### Finding the biaxial strain in the (0001) plane at which InAg5AsO6 (P312) reaches a target volume per atom

At which biaxial strain in the (0001) plane does the volume per atom of InAg5AsO6 (P312) reach 13.380 Å³, within 0.020 Å³? We answer this with PBEsol calculations in VASP. The choice is limited to 0, +0.5, +1 and +1.5 %. A run at a setting in between is not possible.

At +0.5 %, the first run gives 13.252 Å³. With the value too low, and knowing that stretching a crystal usually gives it more volume, we choose +1 %. This run gives 13.334 Å³. Fit a straight line to the last two points. It predicts the target at about +1.28 %. So we try +1.5 %, which gives 13.415 Å³. So none of the available settings works. The results for the neighbours +1 % and +1.5 % enclose 13.380 Å³, yet both lie outside the tolerance. The nearer one is +1.5 %, with 13.415 Å³. A straight line through both results reaches 13.380 Å³ near +1.28 %.